**Searching crystals that contain magnesium for a given band gap**

Among 12 crystals that contain magnesium, we seek a band gap of 6.77 eV, allowing a deviation of 0.20 eV. Calculations with PBEsol in Quantum ESPRESSO 7.5 proceed one candidate at a time.

Earlier calculations give the formation energy of each candidate, as the following table lists.

```
candidate	formation energy (eV/atom)
Mg3Be2O5 (Imm2)	-2.62
MgZnSe2 (R-3m)	-0.81
MgZn3Hg2S6 (Cm)	-0.69
Mg5CdO6 (Cm)	-2.38
Mg2Sn3O5 (I-4m2)	-1.62
Sr3MgFe2O6 (P4/mmm)	-2.18
Mg2ZrHfO6 (P4/mmm)	-2.63
MgSiO3 (R3c)	-2.75
SrMgO2 (Pnma)	-2.73
Ca2MgF6 (Immm)	-3.75
MgZnCd2Hg2O6 (Cm)	-1.07
MgB2 (P6/mmm)	-0.13
```

The choice of the next candidate follows a trend seen in earlier results for crystals that contain magnesium: a higher formation energy mostly comes with a smaller band gap.

For SrMgO2, our first candidate, the calculation yields 3.06 eV.

This result is too low, so we turn to a crystal with a lower formation energy: Ca2MgF6, whose formation energy is -3.75 eV/atom. It gives 6.71 eV.

The crystal therefore satisfies the condition, and the search stops here.